## Biaxial strain in the (11-20) plane needed to reach a target strain normal to the plane for Al5Ga3As8 (P3m1)

At which biaxial strain in the (11-20) plane does the strain normal to the plane of Al5Ga3As8 (P3m1) reach -0.60 %, within 0.10 %? Calculations with r2SCAN in VASP 6.6.1 answer this. Sampling is restricted to -2.4, -1.2, +1.2 and +2.4 %, with nothing in between.

Starting at -1.2 % yields 0.75 %. The value so far is too high. Since a crystal that is stretched in a plane usually gets thinner across it, the next run moves to +1.2 %, which gives -0.65 %. The target of -0.60 % is met within the tolerance, and the search is complete after two runs.